Which of 10 crystals of space group P4/mmm has a mean nearest-neighbour distance of 2.68 Å, within 0.02 Å? Candidates are calculated one at a time with PBE in VASP.

The mean atomic mass of each candidate is already known and is listed below.

```
candidate      mean atomic mass (u)
Cd6TeSe2S3                    88.02
Mn6Zn2CN                      48.64
Al2PtRh                       87.99
KScSn2O6                      41.75
Fe6Pd5Pt                      88.52
Al3Co                         34.97
AlPt                         111.03
NaSc2AgTe2Se2                 79.24
Ge6TeSe2S3                    68.13
V6PdPt                        75.89
```

Among crystals of space group P4/mmm, a higher mean atomic mass has mostly gone with a larger mean nearest-neighbour distance in earlier results, so the choice is made with that in mind. Al2PtRh is calculated first and gives 2.63 Å. Since this falls short, a candidate with a higher mean atomic mass is chosen: Fe6Pd5Pt (88.52 u), which returns 2.69 Å. That matches the target within tolerance, and the search ends with this crystal.